### Search over biaxial strain in the (100) plane for a target volume per atom in AlAgS2 (I-42d)

The aim is to find the biaxial strain in the (100) plane that brings the volume per atom of AlAgS2 (I-42d) to 20.97 Å³, within 0.03 Å³. We answer this with AM05 in VASP. The available settings are limited to -2, -1, 0, +1 and +2 %.

Our starting point is 0 %, with a result of 20.83 Å³. The current value is too low. Since stretching a crystal usually gives it more volume, the next run uses +2 % and gives 21.10 Å³. From a straight line through the two most recent runs, the target lies at roughly +1.0 %. At +1 %, the closest available setting, we find 20.97 Å³. This lies within the tolerance of the target, and the search ends here.